For AlInSbAs (Pmm2), find the biaxial strain in the (100) plane that gives a density of 4.95 g/cm³, to within 0.01 g/cm³. You compute each setting with SevenNet-0+D3(BJ) in SevenNet. For this task, you pick your runs from -0.75, 0, +0.75 and +1.5 % and from nothing else.

The search begins at 0 %, which gives 4.92 g/cm³.

The current value is too low. From physics we know that stretching a crystal usually lowers its density, so -0.75 % is the sensible next choice. It yields 4.95 g/cm³. This lies within the tolerance, so the search stops.